Here is the search for a minimum direct gap of 3.952 eV, within 0.200 eV, among 11 crystals of three elements. The minimum direct gap was calculated for one candidate at a time, with GLLB-SC in GPAW 26.7.0. For the geometries, I used structures that had been relaxed with PBEsol beforehand.

Here are the candidates with their mean atomic mass, which we already know:

\begin{tabular}{lrr}
\hline
candidate & structure & mean atomic mass (u) \\
\hline
Si2PbN4 & Imma & 45.6 \\
ZnSiN2 & R-3m & 30.4 \\
ZnCd2Se3 & P3m1 & 87.9 \\
Hf3SiO8 & R-3 & 57.6 \\
ZnPbS2 & Pmmn & 84.2 \\
Ge5SnSe6 & Pm & 79.6 \\
HfTiO4 & P-4m2 & 48.4 \\
CdZnS2 & P6\_3mc & 60.5 \\
AlBN2 & R-3m & 16.5 \\
Si3Ge3N8 & P-6 & 29.6 \\
CaPdF6 & R-3 & 32.6 \\
\hline
\end{tabular}

Earlier results for crystals of three elements show that those with a higher mean atomic mass mostly have a smaller minimum direct gap, and I used that to guide the choice.

First up was Si3Ge3N8, at 5.128 eV. Being above the target, this pointed towards a higher mean atomic mass, so I took Si2PbN4 next, with a mean atomic mass of 45.6 u, and got 1.109 eV. Fitting a straight line to the last two results gives a mean atomic mass of 34.3 u or so for the target. Among the rest, CaPdF6 is closest at 32.6 u, and its value came to 3.950 eV. So this is the crystal in question, and the search ended after three runs.